Runs with r2SCAN in VASP 6.6.1 determine the strain along [001] under uniaxial stress at which YScTaNbO8 (P2) has a mean nearest-neighbour distance of 1.954 Å, within 0.001 Å. Only the settings -3.6, -2.4, -1.2 and 0 % are available for this search.

The first run, at 0 %, gives 1.960 Å.

So far the result is too high, and stretching a crystal usually moves its atoms apart. The next run therefore uses −1.2 % and yields 1.957 Å.

A straight line through the two latest results meets the target near −2.4 %. The closest available setting is −2.4 %, which gives 1.954 Å.

The value falls within the tolerance of the target, which ends the search.